Objective: a bulk modulus of 189.6 GPa ± 2.0 GPa for GaN (wurtzite), reached by adjusting the biaxial strain in the (0001) plane. Method: PBEsol, run in Quantum ESPRESSO. The available settings are limited to -3, -2, -1 and 0 %, and no runs are possible in between.

The first run, at -3 %, gives 227.9 GPa. With -1 %, the next run gives 202.6 GPa. This follows from the first run, which used the outermost setting and returned a value that was too high, so only one side of the range was left to search. The last two runs, joined by a straight line, point to roughly 0.0 %. Run at 0 %: 190.1 GPa. The search ends here, since the result is close enough to the target. Total: three runs.